We searched for the biaxial strain in the (0001) plane at which the band gap of MgZn2O3 (P-3m1) equals 1.72 eV to within 0.02 eV. All runs used PBEsol as implemented in Quantum ESPRESSO 7.5. Calculations are available only at 0, +1.5, +3 and +4.5 %.

The starting point was 0 %, which gave 1.90 eV. Starting at the limit of the range, the first run gave too high a value. The remaining settings all lie on one side of it. Of these, +1.5 % comes next. Its run gives 1.82 eV.

The last two runs define a straight line that meets the target at roughly +3.4 %. The nearest setting we could use was +3 %, and it gave 1.72 eV. This meets the tolerance. In total, the search required three runs.